The aim is to find which of 12 crystals that contain nitrogen has a volume per atom of 17.3 Å³ within 0.3 Å³. Calculations with PBE+D3(BJ) in VASP 6.6.1 treat the candidates one after the other.

For every candidate, the mean atomic mass is already known and appears in the table below.

\begin{tabular}{lrr}
\hline
candidate & structure & mean atomic mass (u) \\
\hline
Al3B4AsN8 & Pmm2 & 19.45 \\
AlB2N3 & P6\_3/mmc & 15.10 \\
AlCuBrN & R3m & 46.11 \\
InN & wurtzite & 64.41 \\
YGa2B3N6 & P3m1 & 28.74 \\
In2B3PN4 & R3m & 34.91 \\
LiSbNF & R3m & 40.43 \\
ZrHfBr2N2 & Pmm2 & 76.26 \\
Zn2NCl & R3m & 45.05 \\
In3B5N8 & Imm2 & 31.91 \\
ZrNCl & R-3m & 46.89 \\
AlB2N3 & P-3m1 & 15.10 \\
\hline
\end{tabular}

The choice follows a trend from earlier results: among crystals that contain nitrogen, a higher mean atomic mass mostly comes with a larger volume per atom.

For AlB2N3 (P-3m1), the first candidate, the calculation gives 10.8 Å³. The result lies below the target, which points to AlCuBrN with its higher mean atomic mass of 46.11 u. It yields 16.5 Å³. From a straight line through the two most recent results, the target corresponds to a mean atomic mass of about 50.46 u. The closest remaining crystal is ZrNCl (46.89 u), with a result of 17.2 Å³. The value matches the target of 17.3 Å³ within the tolerance, so this crystal ends the search after three runs.